## Finding a wanted formation energy among crystals that contain boron

Here we go through 14 crystals that contain boron, calculating the formation energy of one at a time with PBE+D3(BJ) in the unnamed plane-wave code, until one reaches -0.7734 eV/atom within 0.0500 eV/atom.

From earlier calculations, the candidates have the following volumes per atom.

| candidate | volume per atom (Å³) |
|---|---|
| AlBN2 (Imm2) | 9.601 |
| Al4B4As3PN4 (P-6m2) | 14.697 |
| ScB3N4 (Imm2) | 10.398 |
| BP (P6_3/mmc) | 15.375 |
| BP (Fmm2) | 15.903 |
| Al3B5P8 (Pm) | 14.636 |
| GaB3P2N2 (Imm2) | 14.234 |
| GaB5P3N3 (Amm2) | 12.769 |
| AlB3P2N2 (Imm2) | 14.043 |
| AlB5P6 (P-6m2) | 16.905 |
| AlB5N6 (P-6m2) | 10.217 |
| InB3N4 (Imm2) | 11.468 |
| ScBN2 (Cm) | 10.060 |
| AlB3Sb2P2 (Pmm2) | 19.334 |

Earlier work on crystals that contain boron shows that their formation energies mostly grow with their volumes per atom, so the volume per atom of a candidate is a fair guide to its formation energy. Our first choice is Al3B5P8, with a result of -0.0420 eV/atom. Too high, so we pick a smaller volume per atom. For ScBN2, with 10.060 Å³, we get -0.7807 eV/atom. This is the crystal we were after, which ends the search after two runs.